Which of 11 crystals of four elements has a minimum direct gap of 2.90 eV, within 0.10 eV? The minimum direct gap is calculated for one candidate at a time, with r2SCAN in VASP 6.6.1.

For each candidate, the formation energy was calculated earlier. These values appear below.

```json
[
  {"candidate": "Sc2ZnSnN4 (Pm)", "formation energy (eV/atom)": -0.99},
  {"candidate": "YScAl2O6 (P-3m1)", "formation energy (eV/atom)": -3.58},
  {"candidate": "La2ScAlS6 (P4/mmm)", "formation energy (eV/atom)": -1.86},
  {"candidate": "In3BAs2P2 (Pmm2)", "formation energy (eV/atom)": -0.14},
  {"candidate": "ZrHf2SiO8 (R3m)", "formation energy (eV/atom)": -3.26},
  {"candidate": "ZrHfN2O (Cm)", "formation energy (eV/atom)": -2.47},
  {"candidate": "Mg4HfTiSe8 (P222_1)", "formation energy (eV/atom)": -1.40},
  {"candidate": "CdGeTeS (R3m)", "formation energy (eV/atom)": -0.28},
  {"candidate": "Ca2ScNbO6 (P4/mmm)", "formation energy (eV/atom)": -3.29},
  {"candidate": "Cs2CdPbBr6 (P4/mmm)", "formation energy (eV/atom)": -1.58},
  {"candidate": "CsScHf2O6 (Amm2)", "formation energy (eV/atom)": -3.37}
]
```

For crystals of four elements, earlier results link a higher formation energy with a smaller minimum direct gap in most cases. The choice of the next candidate followed this rule.

First, ZrHfN2O is tried. It gives a minimum direct gap of 2.43 eV. This lies below the target. A lower formation energy is needed. ZrHf2SiO8 has -3.26 eV/atom and gives 2.91 eV. This crystal is therefore the one sought.